**Finding the share of Ti replaced by Hf at which TiN (rock salt) reaches a given transverse speed of sound**

The task is to determine at which share of Ti replaced by Hf the transverse speed of sound of TiN (rock salt) comes to 4.894 km/s within 0.100 km/s. Each run is a PBEsol calculation in VASP. In this exercise the calculations can be carried out only at the settings 0, 25, 50, 75 and 100 %, so the answer must be chosen from among these values.

Our first run is made at 50 %, and it gives 4.248 km/s. Because the value is too low and one point fixes no direction, we take a second point at 75 %, where we find 3.816 km/s. That step made things worse, so the next setting, 25 %, lies on the other side. It gives 4.902 km/s. The result lies within the tolerance, and the search for 4.894 km/s is complete after three runs. To hit 4.894 km/s exactly, interpolation between the runs suggests a setting of about 25.3 %.